For ZnSiP2 (chalcopyrite), the question is which pressure gives a width of the top valence band of 1.88 eV within 0.04 eV. It is answered with PBE calculations, run in the unnamed code. Runs are possible at -2, -1, 0, 1.8, 4.2, 9, 18, 30, 45 and 60 GPa, and not at any setting in between.

Starting at 4.2 GPa, the calculation gives 1.28 eV.

The value is below the target, and a single run does not show which way to go. A second run at 45 GPa gives 1.86 eV.

The result lies within the tolerance, and the search stops here.